RbPbCl3 (cubic perovskite): minimum direct gap as controlled by pressure

Target: a minimum direct gap of 2.11 eV ± 0.02 eV for RbPbCl3 (cubic perovskite). The setting varied is pressure, and each run is a PBE calculation in VASP. The available settings are limited to 0, 0.5, 1 and 2 GPa.

The search begins at 0 GPa, which yields 2.19 eV.

The first run used a setting at one end of the available range, and its value was too high. Only settings on one side therefore remain, and the next is 0.5 GPa, which gives 2.11 eV.

This is within the tolerance of the target, so the search ends here.